The question is which biaxial strain in the (001) plane brings the density of Cs2SnI4BrCl (I4mm) to 4.57 g/cm³, within 0.01 g/cm³. It is answered with PET-OMat-S+D3(BJ) in UPET. Values are available at -1.5, 0, +1.5 and +3 %. Other settings have no entries.

We start at 0 %. This gives 4.52 g/cm³.
The value so far is too low. Since stretching a crystal usually lowers its density, the next run uses -1.5 %. It gives 4.58 g/cm³.
The target is met within the tolerance. The search ends after two runs.
An interpolation between the runs gives exactly 4.57 g/cm³ at about -1.25 %.